Selecting from crystals with the rock-salt structure by minimum direct gap

The candidates are 12 crystals with the rock-salt structure. The goal is a minimum direct gap of 2.58 eV, within 0.20 eV. Each candidate is calculated separately with HSEsol in VASP. The crystal structures were relaxed beforehand with PBE. The search uses the known mean atomic mass of each candidate, given below.

| candidate | mean atomic mass (u) |
|---|---|
| YN | 51.46 |
| BaTe | 132.47 |
| CdS | 72.23 |
| GaN | 41.87 |
| PbSe | 143.09 |
| ScN | 29.48 |
| KCl | 37.27 |
| GeTe | 100.11 |
| RbCl | 60.46 |
| SnTe | 123.16 |
| CsCl | 84.18 |
| PbTe | 167.40 |

Earlier results cover crystals with the rock-salt structure. They show that a higher mean atomic mass mostly comes with a smaller minimum direct gap. The workflow uses this to pick candidates.

1. SnTe is calculated first. It gives 0.22 eV.
2. The value falls short of the target. A crystal with a lower mean atomic mass is chosen next: CdS, at 72.23 u. It gives 2.50 eV.

Its result matches the target of 2.58 eV within the tolerance. This crystal is the one sought.